**Finding the share of Te replaced by Se that gives Te (P3_121) the wanted band gap**

Goal: find the share of Te replaced by Se that brings the band gap of Te (P3_121) to 0.594 eV within 0.040 eV, using r2SCAN+D3(BJ) calculations in the unnamed code. Only the following settings can be run: 0, 16.7, 50, 83.3 and 100 %.

Starting point: 100 %, with a result of 1.125 eV.

The first run was at the end of the setting range, and its value was too high. With only one direction left, I moved to 50 %, which gave 0.587 eV. This value is acceptable, and I stopped the search.